Searching over pressure for a target mean nearest-neighbour distance in Mn2PBr (R3m)

The aim here is to find the pressure that gives Mn2PBr (R3m) a mean nearest-neighbour distance of 2.356 Å, within 0.002 Å. I ran the calculations with rev-vdW-DF2 in VASP 6.6.1. The available settings are 0, 1.5, 3 and 6 GPa. No runs are possible between or beyond these values.

My first run was at 0 GPa. It gave 2.373 Å.

The value so far is too high. Since pressure usually brings the atoms closer together, I moved to 3 GPa, which gave 2.357 Å.

Since this lies within the tolerance, no further runs were needed. The search took two runs in total.